At what strain along [1-100] under uniaxial stress does the mean nearest-neighbour distance of GeBi4Te7 (P-3m1) reach 3.106 Å, within 0.001 Å? Calculations with rVV10 in Quantum ESPRESSO answer this. For this search, the available settings are -2.25, -1.5, -0.75 and 0 %. Values in between cannot be calculated.

The first run, at 0 %, gives 3.123 Å.

Here the result is too high. It is known that stretching a crystal usually moves its atoms apart. Following this, we try −0.75 %. It yields 3.117 Å.

By a straight line through the last two points, the target lies at about −2.12 %. The run at −2.25 %, the nearest setting, gives 3.104 Å.

The target lies between the results at −2.25 % and −0.75 %. So −1.5 %, between the two, comes next. It gives 3.110 Å.

So no available setting works. The neighbours −2.25 % and −1.5 % bracket 3.106 Å, but both results fall outside the tolerance. −2.25 % is closest, with 3.104 Å. A straight line through the two results meets the target at roughly −2.00 %.